This search asks which of 8 films that contain scandium reaches a density of states near the Fermi level of 1.03 states/eV per atom, within 0.04 states/eV per atom. We use PBEsol in Quantum ESPRESSO and calculate one candidate at a time.

The table below lists the mean nearest-neighbour distance for each candidate, taken from earlier calculations.

| candidate | crystal structure | film | mean nearest-neighbour distance (Å) |
|---|---|---|---|
| ScAg(110) | CsCl type | 7.2 Å | 2.8594 |
| YSc(11-20) | WC type | 6.9 Å | 3.2180 |
| ScVSi2(010) | Pmc2_1 | 5.0 Å | 2.4732 |
| ScVB2(010) | P2_1/m | 4.6 Å | 1.9849 |
| ScSi(001) | Cmcm | 9.1 Å | 2.5596 |
| Sc3Pb(100) | I4/mmm | 6.5 Å | 3.0796 |
| MgScPt2(111) | – | 8 Å, Pt at the surface | 2.7312 |
| Sc3HfIn2(10-10) | – | 9 Å, Hf at the surface | 2.9103 |

To choose among the candidates, we relied on a trend seen in earlier results for films that contain scandium: a larger mean nearest-neighbour distance mostly goes with a higher density of states near the Fermi level.

The first candidate is ScSi(001), and its density of states near the Fermi level comes out as 0.52 states/eV per atom. That lies below the target, so we move to Sc3HfIn2(10-10), which has a larger mean nearest-neighbour distance of 2.9103 Å. The calculation gives 1.21 states/eV per atom. The last two results define a straight line, which meets the target at a mean nearest-neighbour distance of about 2.8188 Å. Of the remaining candidates, ScAg(110) with 2.8594 Å is nearest to this, and it gives 1.20 states/eV per atom. The result is above the target. Following the rule of thumb, we turn to a smaller mean nearest-neighbour distance and try MgScPt2(111) (2.7312 Å), which gives 0.82 states/eV per atom. At this point the search comes to an end. The rule and the results so far call for a mean nearest-neighbour distance between 2.7312 Å and 2.8594 Å, but every candidate still untried lies outside that range. The closest value obtained was 1.20 states/eV per atom, for ScAg(110).